Finding a wanted effective electron mass among crystals of four elements

Question: which of 14 crystals of four elements has an effective electron mass of 0.776 mₑ, within 0.030 mₑ? The effective electron mass is calculated with r2SCAN in VASP, one candidate at a time. All crystal structures had been relaxed with another method, PBEsol, before these runs. The band gap of every candidate is known from earlier calculations and listed below.

```
candidate    structure  band gap (eV)
LiZnPTe4           I-4          0.624
ZnBeTeSe          P3m1          1.912
Y2ScInN4          P2/m          1.199
Zn2Cd4Se3S3       P3m1          1.241
Li2CdGeO4         C2/m          2.595
ZrTiGe2O6       P4/mmm          1.371
ScBiSO2           Cmcm          1.859
Sc2ZrPbO6          R32          2.766
K2LiBiCl6       P4/mmm          1.885
Ba2TaAlO6        Fm-3m          4.124
LaLu2YO6        P4/mmm          2.505
Ba3HfTi2O9        Cmm2          2.683
Ba2LaTaO6          R-3          4.216
LuNbSi2O8        I-4m2          3.258
```

Since a larger band gap has mostly meant a larger effective electron mass for crystals of four elements in earlier results, the next candidate is picked by its band gap.

First candidate: ZrTiGe2O6, with an effective electron mass of 0.278 mₑ. The result is too low. Next comes LaLu2YO6, whose band gap is larger (2.505 eV). It gives 0.701 mₑ. A straight line through the last two results puts the target at a band gap of about 2.706 eV. Of those left, Ba3HfTi2O9 comes nearest (2.683 eV) and gives 0.707 mₑ. Since the result falls short of the target, the next candidate is chosen with a larger band gap. This is Sc2ZrPbO6, with a band gap of 2.766 eV, and its calculation yields 0.764 mₑ. That matches the target of 0.776 mₑ, so this is the crystal sought, found after four runs.